The aim is to find, among 9 crystals that contain lutetium, one with a volume per atom of 18.909 Å³, within 0.500 Å³. Candidates are calculated one by one with PBEsol+U in VASP 6.6.1.

The mean atomic mass of each candidate is already known:

| candidate | mean atomic mass (u) |
|---|---|
| LuScAl2O6 (P4/mmm) | 36.99 |
| LuWO4 (Cmmm) | 70.47 |
| LuAl2BiO6 (P4/mmm) | 53.39 |
| LuTiAl2O6 (P4/mmm) | 37.28 |
| LuZrHf2 (Pmm2) | 155.79 |
| LuZn3As2P (P-6m2) | 78.85 |
| LuTiSi (P4/nmm) | 83.64 |
| LuVO3 (cubic perovskite) | 54.78 |
| LuYAl2O6 (P4/mmm) | 41.38 |

Earlier results for crystals that contain lutetium suggest that a higher mean atomic mass usually comes with a larger volume per atom. The search uses this.

The first candidate is LuAl2BiO6, with a volume per atom of 10.089 Å³. That is too low, so the next candidate has a higher mean atomic mass: LuTiSi, at 83.64 u. It gives 18.884 Å³. This is the crystal that was looked for, so the search ends.